We search among 13 crystals that contain tellurium for one with a minimum direct gap of 1.50 eV within 0.05 eV, computing one candidate at a time with vdW-DF-C09 in SIESTA.

Earlier calculations give the formation energy for every candidate, as the following table shows.

```
candidate      structure  formation energy (eV/atom)
Li2SiTe3            Imm2                     -0.4718
Mg4SnTeSe4           R3m                     -1.0885
Mo2TeSe2S           P3m1                     -0.6330
GeBi2Te3Se           R3m                     -0.2541
Bi2Sb2Te3Se3          Cm                     -0.2412
MgZn2Te3           I-4m2                     -0.4349
WMoTe2Se2          P-6m2                     -0.3738
ZnAg2GeTe2Se2         P1                     -0.1137
Mo2Te3Se          Pmn2_1                     -0.3082
Al2TeSe           P6_3mc                     -0.5120
MgZnCd2Te4            Cm                     -0.4113
Zn2HgTe3           I-4m2                     -0.1854
Zn3TeSe2           I-4m2                     -0.4733
```

Among crystals that contain tellurium, a higher formation energy has mostly gone together with a smaller minimum direct gap in earlier results, and the search makes use of this.

We begin with Mo2Te3Se and find 0.81 eV. This is too low, so we take a crystal with a lower formation energy next: Al2TeSe, whose formation energy is -0.5120 eV/atom. It gives 1.30 eV. A straight line through the two latest results points to a formation energy near -0.5952 eV/atom. Of the candidates left, Mo2TeSe2S (-0.6330 eV/atom) fits best. It gives 0.73 eV. The rule of thumb fails for Mo2TeSe2S, so more than the formation energy matters here. We go on with the search. Since the result is too low, we go to a lower formation energy: Mg4SnTeSe4, at -1.0885 eV/atom, gives 1.51 eV. The result lies within the tolerance. We take this crystal as the answer and end the search.